## Finding the biaxial strain in the (0001) plane that gives a target density for SnS2 (CdI2 type)

Calculations with r2SCAN+D3(BJ) in VASP were used to find the biaxial strain in the (0001) plane at which the density of SnS2 (CdI2 type) is 4.490 g/cm³, within 0.010 g/cm³. Only -3, -2, -1 and 0 % can be run, and nothing in between.

Starting at 0 % gives 4.409 g/cm³. Current result: too low. Stretching a crystal usually lowers its density, so the correction points one way, and −1 % is the next run. It gives 4.466 g/cm³.

Continuing in the same direction to −2 % gives 4.527 g/cm³. The target of 4.490 g/cm³ falls between the results for −2 % and −1 %, which are adjacent settings, and both miss it by more than the tolerance. Best available: −1 %, giving 4.466 g/cm³. A straight line between the two reaches the target near −1.4 %.